We ask at which pressure the volume per atom of K2AgWBr6 (Fm-3m) reaches 26.917 Å³, within 0.100 Å³. We answer this with PBEsol calculations in VASP 6.6.1. Calculations are available only at 0, 1, 2 and 4 GPa.

We start at 0 GPa. This gives 29.509 Å³. The result to date is too high. The next step follows from the fact that pressure lowers the volume per atom. Setting 2 GPa gives 28.003 Å³. Fitting a straight line to the last two points gives roughly 3.4 GPa. The nearest setting we can use is 4 GPa. It returns 26.886 Å³. It matches 26.917 Å³ within the tolerance. The search ends after three runs.